We search 12 crystals that contain indium for an effective electron mass of 0.23 mₑ, allowing 0.01 mₑ. One candidate at a time is calculated with revTPSS in VASP. Previous calculations supply the band gap for all candidates. They are collected in the following table.

| candidate | band gap (eV) |
|---|---|
| Ga3InAsP3 (Cm) | 1.05 |
| AlInP2 (P-4m2) | 1.58 |
| MgGaInO4 (R3m) | 2.06 |
| Ga6In2SbAsP6 (P1) | 0.75 |
| InAlSb2 (P-4m2) | 0.71 |
| Sc3In2N5 (I4/mmm) | 0.39 |
| Ga3InSbP3 (Cm) | 0.53 |
| Ga4InAs5 (I-4) | 0.41 |
| AlGa2InO6 (R3) | 2.59 |
| Al3InO6 (R3) | 3.58 |
| AlIn2BO6 (R32) | 2.24 |
| AlIn4P5 (I-4m2) | 1.07 |

Earlier results for crystals that contain indium show that those with a larger band gap mostly have a larger effective electron mass. This guides the choice of the next candidate.

1. First comes Ga3InAsP3, whose effective electron mass is 0.08 mₑ.
2. Below the target: the next choice is AlIn2BO6, with a larger band gap of 2.24 eV, giving 0.31 mₑ.
3. The linear estimate from the last two results places the target near a band gap of 1.83 eV. The closest candidate left is MgGaInO4 (2.06 eV), which yields 0.23 mₑ.

The match is within the tolerance, so the search over crystals is complete.